Among 12 crystals of four elements, I searched for one with a maximum zone-centre phonon frequency without LO shift within 20.0 cm⁻¹ of 671.0 cm⁻¹, calculating the candidates one at a time with PBEsol in the unnamed code.

The table below lists the bulk modulus of each candidate, taken from earlier calculations.

```
candidate,structure,bulk modulus (GPa)
AlGa4InAs6,Cm,67.08
GaIn2As2P,I-4m2,62.68
Ba2FePbO6,Fm-3m,135.20
HfCrCN,P4/mmm,252.11
CaInAsO,P6_3mc,59.76
GaAuPdSn,P3m1,111.21
ZrTiPb2O6,Cm,117.49
CuGePS,R3m,88.40
CaMgZn4As4,P2/m,65.87
ZrMo3CN3,Amm2,305.75
ZrTa3Al2C2,P3m1,185.93
Ta2VCN2,Pm,293.29
```

I relied on a trend seen in earlier results for crystals of four elements: where the bulk modulus is higher, the maximum zone-centre phonon frequency without LO shift is mostly higher as well.

1. The first candidate is CuGePS, and its maximum zone-centre phonon frequency without LO shift comes out as 397.7 cm⁻¹.
2. Too low, so I looked for a higher bulk modulus and took ZrTa3Al2C2 (185.93 GPa). The result is 668.7 cm⁻¹.

This crystal is the one I was looking for.